Zr2Rh (I4/mcm): finding the biaxial strain in the (001) plane that gives the wanted mean nearest-neighbour distance

Goal for Zr2Rh (I4/mcm): find the biaxial strain in the (001) plane that gives a mean nearest-neighbour distance of 2.770 Å, to within 0.001 Å. Runs are done in the unnamed code at the PBEsol level. The available settings are -2.25, -1.5, -0.75 and 0 %, and no others can be run.

Starting at 0 %, the calculation gives 2.777 Å. Stretching a crystal usually moves its atoms apart. With the value too high, that points to -1.5 % as the next setting. Result: 2.759 Å. Drawing a straight line through the two latest results points to roughly -0.58 %. At -0.75 %, the nearest setting, the value is 2.770 Å. That is within the tolerance of the target, so the search stops here.